For MgSc4ZnSe8 (F-43m), the biaxial strain in the (001) plane is sought at which the band gap equals 0.304 eV to within 0.005 eV. The runs were made in CP2K with LDA. The structures used here had been relaxed beforehand with PBEsol. Calculations can be carried out only at the following settings: -3, -2, -1 and 0 %.

A first run was made at 0 %, giving 0.330 eV. Since the first run, at an extreme setting, gave a value that was too high, the settings on one side only are left. The next run is made with -2 %, giving 0.272 eV. According to a straight line through the last two points, the target lies at about -0.9 %. A run at the nearest setting, -1 %, yielded 0.303 eV. This agrees with the target of 0.304 eV within the tolerance. The search is therefore completed, after three runs.